Among 12 crystals of space group R3m that contain carbon, one with an elastic constant C44 of 76.53 GPa, within 8.00 GPa, is sought. Candidates are calculated one at a time with MACE-MPA-0 in MACE.

For each candidate, the formation energy is known from earlier calculations:

| candidate | formation energy (eV/atom) |
|---|---|
| ZrHf4C4O | -1.38 |
| Sc2Hf3BC4 | -0.64 |
| Si6GeSnC6 | 0.09 |
| TiV2Si2C5 | -0.10 |
| HfNbSiC | -0.62 |
| TaNb3P3C | -0.59 |
| NbVPC | -0.60 |
| Ge2Sn5C3 | 0.52 |
| Al8C4S3O | -0.72 |
| Zr3Ta4C7 | -0.78 |
| HfTa2NbC4 | -0.74 |
| ZrNbSiC | -0.60 |

Among crystals of space group R3m that contain carbon, a higher formation energy mostly goes with lower values of elastic constant C44, according to earlier results. The search uses this.

1. For Zr3Ta4C7, the first candidate, the elastic constant C44 is 227.10 GPa.
2. The value is too high, so Si6GeSnC6 is tried next for its higher formation energy of 0.09 eV/atom. It gives 68.74 GPa.

The search therefore ends here with the crystal sought.